**Searching sheets that contain sulfur for a wanted effective electron mass**

The question was which of 8 sheets that contain sulfur had an effective electron mass of 0.470 mₑ, within 0.010 mₑ. We calculated the effective electron mass one candidate at a time, with r2SCAN+rVV10 in VASP 6.6.1. A prior relaxation with PBE+D3(BJ) supplied the crystal structures.

The band gap of every candidate was already known from earlier calculations. Here they are.

| candidate | form | band gap (eV) |
|---|---|---|
| Hf2SeS3 | single layer | 1.16 |
| GaInS2 | single layer | 2.44 |
| Hf2SnS6 | 2 layers | 1.33 |
| MoSeS | single layer | 1.78 |
| PtSnSe3S | single layer | 0.97 |
| WS2 | single layer | 2.06 |
| MoS2 | single layer | 1.90 |
| Ga2InSe2S | 2 layers | 1.86 |

Earlier results for sheets that contain sulfur showed a pattern. Those with a larger band gap mostly had a smaller effective electron mass. This guided the choice. First came WS2. Its effective electron mass was 0.314 mₑ. The value fell short, so we moved to a smaller band gap. Hf2SnS6, at 1.33 eV, gave 0.454 mₑ. A linear estimate placed the target at a band gap of about 1.25 eV. Among the remaining crystals, Hf2SeS3 was closest at 1.16 eV. It came out at 0.405 mₑ. Hf2SeS3 moved the result away from the target, contrary to the rule. Other things besides band gap mattered. The search went on. We need a higher value, so we choose PtSnSe3S, with a smaller band gap of 0.97 eV. Its result is 0.476 mₑ. That was within the tolerance, so this crystal was the one sought. No more crystals were tried.